For Cd4P6ICl (C2) we seek the biaxial strain in the (010) plane that brings its in-plane stress to 0.6 GPa, allowing a tolerance of 0.1 GPa. The calculations are run with r2SCAN in VASP. Runs are available at -1.6, -0.8, +0.8 and +1.6 % only, so the answer must be sought among these settings.

Starting at -0.8 %, the result is -0.7 GPa. Our value is too low at this stage. Since more stretching needs more tensile stress, the next setting to try is +0.8 %, and it gives 0.6 GPa. This meets the target of 0.6 GPa within the tolerance, and the search ends after two runs.